**Strain along [1-100] under uniaxial stress and the volume per atom of TiCoSi (P-62m): locating a target value**

We want the volume per atom of TiCoSi (P-62m) to be 12.664 Å³, within 0.010 Å³. The question is which strain along [1-100] under uniaxial stress gives this. Calculations with PBEsol in VASP answer it. A calculation is possible at -2, -1, 0, +1 and +2 %, but at no other setting.

We start at 0 %. The result is 12.562 Å³. We have a value that is too low. It is known that stretching a crystal usually gives it more volume. This points to +2 % as the next setting. That run gives 12.669 Å³. The result lies within the tolerance. We are done after two runs.